Which of these 13 elemental crystals has a longitudinal speed of sound of 5.3 km/s, give or take 0.2 km/s? We go through them one by one, computing the longitudinal speed of sound with PBEsol in Quantum ESPRESSO 7.5. Here is the volume per atom for each candidate, taken from earlier calculations:

\begin{tabular}{lrr}
\hline
candidate & structure & volume per atom (Å³) \\
\hline
Nb & Fd-3m & 18.2 \\
Be & fcc & 7.8 \\
W & bcc & 15.7 \\
Y & fcc & 30.7 \\
Mg & hcp & 22.5 \\
Sr & hcp & 52.4 \\
Sn & diamond & 35.0 \\
Na & hcp & 36.5 \\
Rb & hcp & 86.7 \\
Ti & P6/mmm & 16.5 \\
Tc & fcc & 14.0 \\
Tl & bcc & 28.3 \\
Ti & fcc & 16.7 \\
\hline
\end{tabular}

So, going by earlier results for elemental crystals, a larger volume per atom mostly means a lower longitudinal speed of sound, and that is how the candidate is chosen.

1. The first calculation is for Ti (P6/mmm), and the result is 6.5 km/s.
2. The value lies above the target. A crystal with a larger volume per atom should help, so Tl (28.3 Å³) is next, giving 2.0 km/s.
3. Drawing a straight line through the last two points, the target should sit near a volume per atom of 19.6 Å³. The closest remaining candidate is Nb, at 18.2 Å³, which gives 5.4 km/s.

With that result, close to 5.3 km/s, this crystal is the one the search was looking for.